Finding a crystal with a set volume per atom among crystals of three elements

Which of 8 crystals of three elements has a volume per atom of 10.2 Å³, to within 0.3 Å³? We calculate the volume per atom with PBEsol in VASP, one candidate at a time.

Each candidate's mean atomic mass is already available. The table below collects these values.

| candidate | mean atomic mass (u) |
|---|---|
| Ti3VO6 (Pm) | 29.05 |
| MnCoP (Pnma) | 48.28 |
| YMo4N5 (P4/mmm) | 54.27 |
| MgNi4Ge (P-6m2) | 55.28 |
| NaLi2H3 (P-3m1) | 6.65 |
| K2SnI6 (Fm-3m) | 106.48 |
| CrPbO4 (Pnma) | 53.87 |
| Al5CoCu3 (P2/m) | 42.72 |

For crystals of three elements, earlier results suggest that mean atomic mass and volume per atom mostly rise together. A candidate with a higher mean atomic mass is therefore likely to have a larger volume per atom, and we choose accordingly.

The first candidate is K2SnI6, and its volume per atom comes out as 41.2 Å³. The result is above the target. We therefore try NaLi2H3, with a lower mean atomic mass of 6.65 u, and obtain 9.8 Å³. This is too low, so we turn to a crystal with a higher mean atomic mass: Ti3VO6, whose mean atomic mass is 29.05 u. It gives 10.4 Å³. The search is finished, since this crystal comes close enough to 10.2 Å³. It took three runs.